Search over thickness of a film with (11-20) faces for a chosen mean nearest-neighbour distance of Al2AsP (R3m)

Goal: a mean nearest-neighbour distance of 2.3812 Å for Al2AsP (R3m), within 0.0007 Å, by adjusting the thickness of a film with (11-20) faces. All runs use SevenNet-l3i5 in SevenNet. The workflow only runs at a fixed set of settings, so I can choose among 5.9, 9.9, 13.8 and 17.7 Å and no other values.

At 5.9 Å, the first calculation yields 2.3767 Å.

Run one was made at the extreme setting and fell short of the target. With the remaining settings all on one side, 13.8 Å came next. Its result was 2.3876 Å.

I choose 9.9 Å, between 5.9 Å and 13.8 Å, because the target lies between their results. This gives 2.3809 Å.

This result is close enough to the target of 2.3812 Å, and I end the search after three runs.

The following table gives the complete sequence of runs, in the order I ran them.

| thickness (Å) | mean nearest-neighbour distance (Å) |
|---|---|
| 5.9 | 2.3767 |
| 13.8 | 2.3876 |
| 9.9 | 2.3809 |